For BaSrZrHfO6 (R-3m), the transverse strain depends on strain along [1-100] under uniaxial stress. The aim is a value of 0.55 %, within 0.05 %. The calculations are done with PET-MAD-S 1.6 in UPET 0.3.1. The settings at which a calculation may be performed are restricted to -2, -1, +1 and +2 %.

A first calculation at -1 % gives 0.26 %.

So far the result was too low. It is known that a crystal that is stretched in one direction usually shrinks across it. That pointed to -2 % as the next setting. The run gave 0.53 %. The target is met within the tolerance. That ends the search after two runs.